For Rh (fcc), a mean nearest-neighbour distance of 2.6520 Å is wanted, within 0.0020 Å. The thickness of a film with (111) faces that gives it is found from PBE calculations in GPAW. Runs are possible only at 4.4, 6.5, 8.7 and 10.9 Å.

First, 8.7 Å is tried. It gives 2.6866 Å. This is too high. From one run, the direction is not known. So a second run is made at 6.5 Å. It gives 2.6683 Å.

The step went the right way. It fell short, so 4.4 Å is taken next. It gives 2.6525 Å. With this, the tolerance is met after three runs. No further runs are made.